Which of 13 crystals that contain indium has a maximum zone-centre phonon frequency without LO shift of 199.62 cm⁻¹, within 20.00 cm⁻¹? We calculate the maximum zone-centre phonon frequency without LO shift one candidate at a time with PET-MAD-S 1.6 in UPET 0.3.1. From earlier calculations, the candidates have the following values of bulk modulus.

| candidate | structure | bulk modulus (GPa) |
|---|---|---|
| Ti4InGeC2 | P-6m2 | 129 |
| In4Au3P7 | R3m | 78 |
| AlGa2In3Sb6 | Cm | 45 |
| Al2GaInSb4 | Pm | 48 |
| RbSrInP2 | P-4m2 | 20 |
| In5As4P | R3m | 57 |
| CsRbInAgCl6 | F-43m | 30 |
| AlIn2AsP2 | Cm | 66 |
| Al2GaIn2N5 | Cm | 176 |
| GaIn6Sb7 | R3m | 44 |
| AlInSbAs | R3m | 52 |
| InCuSn | I4/mmm | 62 |
| YScIn2N4 | P3m1 | 115 |

We are guided by a trend from earlier results for crystals that contain indium: a higher bulk modulus mostly comes with a higher maximum zone-centre phonon frequency without LO shift. Al2GaIn2N5 comes first, and its maximum zone-centre phonon frequency without LO shift is 746.64 cm⁻¹. To bring the value down, the search moves to a lower bulk modulus and takes GaIn6Sb7 (44 GPa), which gives 204.86 cm⁻¹. This crystal is the one we were looking for, and the search ends here after two runs.